# Finding the strain along [100] under uniaxial stress that gives Mg2Pb3Se5 (I4/mmm) the wanted uniaxial stress

The aim is to find the strain along [100] under uniaxial stress at which Mg2Pb3Se5 (I4/mmm) reaches a uniaxial stress of 0.843 GPa, to within 0.090 GPa. We use PET-OMat-S calculations, run in UPET. The workflow supports runs at -1.6, -0.8, +0.8 and +1.6 % and at no other settings.

Our first run is at +0.8 % and gives 0.428 GPa. With the value too low at this point, the physics helps: more stretching needs more tensile stress. Following that, the next setting is +1.6 %, which gave 0.847 GPa. The run at +1.6 % gives 0.847 GPa, which meets the target. The search took two runs.